Using UPET 0.3.1 with PET-MAD-S 1.6, we looked for the biaxial strain in the (010) plane at which In4Au (Ccce) attains a density of 8.813 g/cm³, accepting results within 0.010 g/cm³. Runs are available at -2, -1, 0, +1 and +2 % and at no other settings.

A first run at 0 % returns 8.870 g/cm³.

The value so far is too high. Since stretching a crystal usually lowers its density, the next run moved to +1 %, which gave 8.814 g/cm³. This is within the tolerance of the target value, so the search ends here after two runs.